# A target formation energy among crystals that contain aluminium

Aim: among 8 crystals that contain aluminium, find one with a formation energy of -1.0564 eV/atom, within 0.0500 eV/atom. Candidates are calculated one by one with PBEsol in VASP. Earlier calculations give the volume per atom of each candidate:

| candidate | structure | volume per atom (Å³) |
|---|---|---|
| NdAlO3 | cubic perovskite | 10.3 |
| Al3In2As4N | R3m | 22.2 |
| CaAl6 | Pm-3m | 32.7 |
| Al4PN3 | R3m | 12.4 |
| Mn2Al3Co | P4/mmm | 12.2 |
| ScTaAlGa | Pmm2 | 17.1 |
| Mg2Al5 | I4/mmm | 17.7 |
| Sc4AlGaIn2N8 | Cm | 11.0 |

Since a larger volume per atom has mostly meant a higher formation energy for crystals that contain aluminium in earlier results, the next candidate is picked by its volume per atom.

1. First candidate: ScTaAlGa, with a formation energy of -0.3370 eV/atom.
2. To come down, the next choice is Al4PN3, whose volume per atom of 12.4 Å³ is smaller. It gives -1.0299 eV/atom.

This crystal is the one the search was looking for.